The aim is to find the pressure at which GeSnO4 (Cmmm) has a minimum optical phonon frequency of 96 cm⁻¹, within 1 cm⁻¹. Each run is a PBEsol calculation in GPAW 26.7.0. Runs can only be done at 0, 2.5, 5 and 7.5 GPa.

At 0 GPa, the first value is 114 cm⁻¹.

An end setting was tried first, and the value it gave lies above the target. The remaining candidates are therefore all on one side. 2.5 GPa is next and yields 105 cm⁻¹.

A linear estimate from the last two runs points to about 5.0 GPa. The closest setting on offer is 5 GPa. It gives 96 cm⁻¹.

This result is close enough to the target, so no further run is needed.